This search covers 15 crystals of three elements. The aim is a shear modulus of 54.93 GPa, within 7.00 GPa, calculated with PET-OMat-S in UPET, one crystal after another. The table lists the mean nearest-neighbour distance of every candidate, taken from earlier calculations.

| candidate | structure | mean nearest-neighbour distance (Å) |
|---|---|---|
| Al5As3P2 | Cm | 2.42 |
| Li18Si5Ge3 | P3m1 | 2.55 |
| AlCo2Ni | P2_1/m | 2.44 |
| MnFeCo | Cmmm | 2.45 |
| HfWO5 | Pmm2 | 1.91 |
| B2PN | Pmc2_1 | 1.70 |
| Hf3VSi8 | C222 | 2.58 |
| InCuSe2 | Ima2 | 2.48 |
| Ge3Sn2S5 | C2/m | 2.67 |
| Co4Ni3Cu | P-4m2 | 2.46 |
| Al3Ni5Ge2 | P4/mmm | 2.52 |
| CdPb2S3 | Immm | 2.83 |
| Mg2SbBr | P-6m2 | 2.87 |
| CrMoN2 | P6_3/mmc | 2.07 |
| HfAlCu | half-Heusler | 2.59 |

Earlier results for crystals of three elements show that those with a larger mean nearest-neighbour distance mostly have a lower shear modulus. This guides the choice of candidates.

CdPb2S3 goes first, with a shear modulus of 21.35 GPa.

That is too low, so we move to a crystal with a smaller mean nearest-neighbour distance: HfAlCu, at 2.59 Å. It gives 59.44 GPa.

This is the crystal we want, and the search ends.